Screening crystals that contain copper for a target volume per atom

Using r2SCAN+rVV10 in the unnamed plane-wave code, candidates from 12 crystals that contain copper are calculated one after another until one has a volume per atom of 12.2 Å³, within 0.6 Å³.

The mean atomic mass of each candidate is already known:

| candidate | structure | mean atomic mass (u) |
|---|---|---|
| Al2Cu | I4/mcm | 39.2 |
| Cu2O | Pn-3m | 47.7 |
| CuI | P-3m1 | 95.2 |
| Al2Cu | P4/mmm | 39.2 |
| CaCuI3 | cubic perovskite | 96.9 |
| CuF2 | CdCl2 type | 33.8 |
| YCuF4 | I-4 | 38.1 |
| CuI | P4/nmm | 95.2 |
| Cu2SiO3 | P-6m2 | 33.9 |
| Cu2Te | P6/mmm | 84.9 |
| BeCu2O2 | I4/mmm | 33.6 |
| YCuCl4 | I-4 | 49.0 |

Guide for crystals that contain copper, from earlier results: a higher mean atomic mass mostly comes with a larger volume per atom. Calculated first, CuI (P4/nmm) has a volume per atom of 26.1 Å³. That is too high, so a crystal with a lower mean atomic mass is next: Cu2O, at 47.7 u. It gives 12.6 Å³. This crystal is the one looked for, found after two runs.